Aim of this experiment: find, among 11 crystals that contain nitrogen, one with a minimum direct gap of 0.90 eV (tolerance 0.20 eV). Method: LDA in CP2K, one candidate after the other. All structures come from a preceding relaxation carried out with r2SCAN. Each candidate is listed below with its mean atomic mass, which is known in advance.

\begin{tabular}{lr}
\hline
candidate & mean atomic mass (u) \\
\hline
AlIn2BN4 (Pm) & 40.43 \\
YAl4Ga3N8 (Cm) & 32.38 \\
Si5GeN8 (Pm) & 23.22 \\
Al6As3P2N (P3m1) & 38.55 \\
Sc4InN5 (R-3m) & 36.47 \\
Y2Sc3Al3N8 (Cm) & 31.61 \\
YSc2InN4 (Cmmm) & 43.71 \\
YSc4In3N8 (Pm) & 45.33 \\
LaTiNO2 (Pmma) & 46.56 \\
YSc2GaN4 (Cmmm) & 38.07 \\
AlB5N6 (R3) & 13.76 \\
\hline
\end{tabular}

Previous results for crystals that contain nitrogen suggest a rule we can use here: a higher mean atomic mass mostly comes with a smaller minimum direct gap. We pick candidates accordingly.

The first candidate is Y2Sc3Al3N8. Its minimum direct gap comes out as 1.13 eV.

The value exceeds the target. A candidate with a higher mean atomic mass is YAl4Ga3N8 (32.38 u), and its result is 2.67 eV.

Contrary to the rule of thumb, YAl4Ga3N8 took us further from the target. The mean atomic mass evidently does not decide everything, and the search goes on. Since we are above the target, we move to a higher mean atomic mass. YSc2InN4, at 43.71 u, gives 0.66 eV.

Joining the two latest results by a straight line, we expect the target near a mean atomic mass of 42.36 u. We take AlIn2BN4, whose mean atomic mass of 40.43 u is nearest, and obtain 0.79 eV.

That meets the target of 0.90 eV, so the search stops with this crystal.